Finding the pressure that gives SiGe2Sn (Pmm2) a chosen mean nearest-neighbour distance

Using PBE in GPAW, we search for the pressure at which the mean nearest-neighbour distance of SiGe2Sn (Pmm2) comes to 2.4948 Å, allowing a deviation of 0.0030 Å. We can run the calculation only at 0, 1, 2, 3 and 4 GPa.

A first calculation at 0 GPa returns 2.5229 Å. The value so far is too high. Since pressure usually brings the atoms closer together, the next run moves to 1 GPa, which gives 2.5084 Å. The last two runs, joined by a straight line, point to roughly 1.9 GPa. We choose 2 GPa, the nearest available setting, and find 2.4951 Å. This meets the target 2.4948 Å within the tolerance and ends the search after three runs.

For reference, the next table gathers all of these runs in the sequence in which they were performed.

```
pressure (GPa)  mean nearest-neighbour distance (Å)
0                                            2.5229
1                                            2.5084
2                                            2.4951
```